## Adjusting the volume per atom of As (R-3m) by share of As replaced by P

We want to find the share of As replaced by P at which the volume per atom of As (R-3m) comes to 19.6 Å³, to within 0.3 Å³, and use LDA calculations in CP2K for this purpose. Runs exist for 0, 25, 50, 75 and 100 % and for no other settings, so the question has to be answered on this grid.

A first calculation at 0 % yields 20.3 Å³. Since the first run, made at the end of the range, gave a value that was too high, every setting that could lower it lies on the same side. We take 25 % next and find 19.4 Å³. This is within the tolerance of the target, so the search ends here. An interpolation between the runs suggests that the value would be exactly 19.6 Å³ at about 19.4 %.